The aim is to find the strain along [001] under uniaxial stress at which Al2O3 (C2/m) reaches a transverse strain of −0.41 %, to within 0.08 %. We use PBEsol calculations, run in VASP. We can only run the calculation at -2.4, -1.2, +1.2 and +2.4 %.

We start at −1.2 %, which gives 0.38 %.

The value so far is too high. Since a crystal that is stretched in one direction usually shrinks across it, the next setting to try is +2.4 %, which gave −0.84 %.

Following a straight line through the last two runs, the target falls at about +1.1 %. So the next run is at +1.2 %, the nearest available setting, giving −0.40 %.

With that, the result is within the tolerance and the search is done.

To keep things easy to follow, all runs are collected below in the order they were done.

| strain (%) | transverse strain (%) |
|---|---|
| −1.2 | 0.38 |
| 2.4 | −0.84 |
| 1.2 | −0.40 |